I wanted to find out which of 11 single layers had an electron affinity of 3.949 eV, within 0.070 eV. The candidates were calculated one at a time with PBEsol+D3 in GPAW. All crystals had first been relaxed with PBE+D3(BJ), and these structures were then used for the calculations. The table below lists the band gap of each candidate, taken from earlier calculations.

| candidate | band gap (eV) |
|---|---|
| SnS2 | 1.529 |
| SiS2 | 3.171 |
| Mg2BrCl3 | 5.535 |
| InSe | 1.691 |
| BiI3 | 2.498 |
| SnPbI4 | 2.110 |
| LiAuI4 | 0.770 |
| GeS2 | 1.392 |
| InBr3 | 2.877 |
| CdCl2 | 4.007 |
| MgZnCl4 | 4.708 |

Among single layers, a larger band gap had mostly come with a smaller electron affinity in earlier results, so this trend was followed when picking candidates.

I started with Mg2BrCl3, which gave 2.329 eV.

Since the result was below the target, I moved to a smaller band gap and took BiI3 (2.498 eV). This gave 3.985 eV.

This matched the target of 3.949 eV, and the search was stopped.